For MoN2 (P6_3/mmc), we search for the strain along [1-100] under uniaxial stress that brings the minimum direct gap to 1.248 eV, accepting any result within 0.005 eV. All runs use r2SCAN in VASP 6.6.1. Runs are available at 0, +0.8, +1.6 and +2.4 % and at no other settings.

Starting at +0.8 %, we get a result of 1.278 eV.

The result is too high, but a single run says nothing about which way to go. A second run at +2.4 % gives 1.214 eV.

Fitting a straight line through the last two runs, we expect the target near +1.55 %. The closest setting available is +1.6 %, and there the result is 1.246 eV.

That is within the tolerance, and the search stops here, after three runs in total.